# Band gap of SiO2 (P6_222) as a function of biaxial strain in the (10-10) plane

At which biaxial strain in the (10-10) plane does the band gap of SiO2 (P6_222) reach 5.549 eV, within 0.007 eV? PBEsol calculations in VASP 6.6.1 are used to find out. The accessible settings are limited to -0.75, 0, +0.75 and +1.5 %.

At 0 %, the first calculation yields 5.524 eV. This is too low, and one run does not show which way to go. A second run at +0.75 % gives 5.476 eV. Since the value moved away from the target, the search turns to the other side, at -0.75 %, which gives 5.553 eV. The tolerance is met, and the search concludes. Between the runs, interpolation gives about -0.647 % for exactly 5.549 eV.

Below is a list of all runs, from first to last.

```
strain (%)  band gap (eV)
0                   5.524
0.75                5.476
-0.75               5.553
```